For WC (rock salt), the volume per atom giving a pressure of 5.2 GPa within 0.4 GPa is searched for, using r2SCAN as implemented in VASP. The settings considered here are restricted to 9.91, 10.015, 10.279, 10.332, 10.388, 10.395, 10.806, 11.069 and 11.175 Å³.

An initial run is made at 10.388 Å³ and results in 1.8 GPa. It is known that a smaller volume means a higher pressure. With the current value too low, the calculation was therefore repeated at 10.332 Å³, which yielded 4.4 GPa. Since the target was approached but not reached, the setting is moved further, to 10.279 Å³, resulting in 6.4 GPa. The target of 5.2 GPa lies between the results for the neighbouring settings 10.279 Å³ and 10.332 Å³, but neither result falls within the tolerance. The closest is 10.332 Å³, with 4.4 GPa. Linear interpolation between the two results places the target at about 10.311 Å³.

All runs described above are listed in the table below in the order in which they were performed.

```
volume per atom (Å³)	pressure (GPa)
10.388	1.8
10.332	4.4
10.279	6.4
```